# PtSnS4 (P2/m): search over pressure for a target minimum direct gap

Aim of this series: the pressure giving PtSnS4 (P2/m) a minimum direct gap of 0.48 eV within 0.03 eV, found from runs with PBE+D3(BJ) in VASP. Only the settings 0, 1, 2 and 4 GPa were available for runs.

First run at 0 GPa: 1.12 eV. The result of the first run, made at an end of the range of settings, was too high. That left only the settings on one side. 1 GPa was tried next and gave 0.90 eV. A straight line through the last two runs reached the target at about 2.9 GPa. The nearest available setting was 2 GPa, which gave 0.72 eV. The last two results, joined by a straight line, put the target near 3.3 GPa. The next run was at 4 GPa, the closest available, and gave 0.46 eV. The result lay within the tolerance, so the search stopped there.

The full list of runs, in order of execution, is given below.

| pressure (GPa) | minimum direct gap (eV) |
|---|---|
| 0 | 1.12 |
| 1 | 0.90 |
| 2 | 0.72 |
| 4 | 0.46 |